## Which strain along [001] under uniaxial stress puts the mean nearest-neighbour distance of SrTiO3 (cubic perovskite) where I want it

Goal: a mean nearest-neighbour distance of 2.084 Å for SrTiO3 (cubic perovskite), within 0.001 Å, by tuning the strain along [001] under uniaxial stress. Calculations: PBEsol in Quantum ESPRESSO. I can only run the calculations at -3, -2, -1 and 0 %.

The first run, at 0 %, gives 2.108 Å. Result is too high. From physics, stretching a crystal usually moves its atoms apart. Next I ran -2 %, and it gave 2.092 Å. Drawing a straight line through the last two points puts the target near -3.0 %. At -3 %, the nearest available, the result is 2.084 Å. -3 % gives 2.084 Å and meets the target of 2.084 Å. Total: three runs.